**Locating a target density of states near the Fermi level among crystals that contain tantalum**

Using revTPSS in VASP 6.6.1, candidates from 11 crystals that contain tantalum are calculated one after another to find a density of states near the Fermi level of 0.60 states/eV per atom, within 0.01 states/eV per atom.

Each candidate's mean atomic mass, known beforehand, appears in the table below.

```
candidate	structure	mean atomic mass (u)
HfTa2C3	P-3m1	96
TaVN2	P4/mmm	65
TaB2	P6/mmm	68
TaAlSiC	R3m	62
Ta3As5	Pmmm	115
TaMo	CsCl type	138
KTaS3	cubic perovskite	63
ZrTaSiGe	Pmmm	93
ZrTaC2	R-3m	74
TaWMoP3	P3m1	92
TaRu	P4/mmm	141
```

In earlier results for crystals that contain tantalum, the density of states near the Fermi level is mostly higher where the mean atomic mass is higher. This is used to choose the next candidate.

Starting with KTaS3, the calculation gives 0.33 states/eV per atom. Too low. Next comes ZrTaSiGe, whose mean atomic mass is higher, at 93 u, and its result is 0.50 states/eV per atom. The last two results, joined by a straight line, point to a mean atomic mass near 111 u. Next is Ta3As5, whose mean atomic mass of 115 u is closest, and it gives 0.54 states/eV per atom. This is too low, so a crystal with a higher mean atomic mass is next: TaMo, with 138 u. It gives 0.60 states/eV per atom. Here the search stops, since this crystal meets the target within the tolerance.